The task is to find a crystal with a shear modulus of 12 GPa, within 3 GPa. There are 14 crystals of three elements to choose from. We calculate them one by one with SevenNet-l3i5 in SevenNet.

Below is the mean nearest-neighbour distance of each candidate, as found in earlier calculations.

| candidate | structure | mean nearest-neighbour distance (Å) |
|---|---|---|
| Mg14SiPb | Amm2 | 3.0904 |
| Cu2ICl | Pmc2_1 | 2.4337 |
| TiCo6Si6 | P6/mmm | 2.3523 |
| ScTaO4 | Pc | 1.9924 |
| Ni5GeAs | P4/mmm | 2.4031 |
| SnSiO4 | Cmmm | 1.8486 |
| Rh3Ge2Se2 | R-3m | 2.4874 |
| Zr2TeN | Pmm2 | 2.5438 |
| Mg2HgO3 | Immm | 2.1253 |
| NaLi2F3 | Immm | 2.0611 |
| TiMoC | P3m1 | 2.1035 |
| Mg3Ni8Pd | P-4m2 | 2.5124 |
| Fe3Co4Ni | P-6m2 | 2.4908 |
| HfMo2N3 | P6_3/mmc | 2.2126 |

Earlier results for crystals of three elements show a pattern. Those with a larger mean nearest-neighbour distance mostly have a lower shear modulus. We use this to choose the next candidate.

1. The search begins with Ni5GeAs, which gives 52 GPa.
2. The result is too high. A crystal with a larger mean nearest-neighbour distance should help. We choose Zr2TeN, at 2.5438 Å, and get 29 GPa.
3. This lies above the target. So we move to a larger mean nearest-neighbour distance. Mg14SiPb has 3.0904 Å and gives 9 GPa.

So this is the crystal we were looking for.